Search for the biaxial strain in the (001) plane that brings the mean nearest-neighbour distance of TiTaRe2 (P2/m) to 2.6576 Å, within 0.0010 Å. The values are calculated with PET-OMAD-S in UPET. The set of possible settings is fixed. It consists of -1.5, -1, -0.5 and 0 %.

Start at 0 %. Result: 2.6660 Å.

Because stretching a crystal usually moves its atoms apart and the current value is too high, the next setting to try is −1 %. This yields 2.6505 Å.

A straight line through the last two runs reaches the target at about −0.54 %. The nearest available setting is −0.5 %. It gives 2.6581 Å.

That meets the tolerance, and the search stops after three runs.